Using rSCAN in VASP 6.6.1, calculate the band gap of 11 crystals that contain tin one by one until one comes to 3.136 eV within 0.090 eV. The crystal structures used here come from relaxations done with r2SCAN. Before starting, the mean atomic mass of each crystal is available, as follows.

| candidate | mean atomic mass (u) |
|---|---|
| GeSnSb4Se8 (P2/m) | 93.58 |
| Ge2SnPb5C2 (R3m) | 132.40 |
| Si2GeSnO8 (Pm) | 31.29 |
| HfSiSn2O8 (Pmmm) | 47.67 |
| Si3Sn (Fmm2) | 50.74 |
| CaCdSn6S8 (P-42m) | 70.08 |
| Ti6AlSn (P-6m2) | 54.11 |
| Si5GeSn2C2 (Cm) | 47.45 |
| GeSn3Pb4 (P-43m) | 157.19 |
| Si5Ge2Sn2C (Cm) | 53.51 |
| Si5GeSn2 (Cmm2) | 56.31 |

Past results for crystals that contain tin: where the mean atomic mass is higher, the band gap is mostly smaller. Choosing candidates on that basis.

Run 1: Si5GeSn2, with a band gap of 0.387 eV. That is below the target. Moved to a lower mean atomic mass with Si2GeSnO8, at 31.29 u. Result: 3.087 eV. This crystal meets the target of 3.136 eV. Search ended after two runs.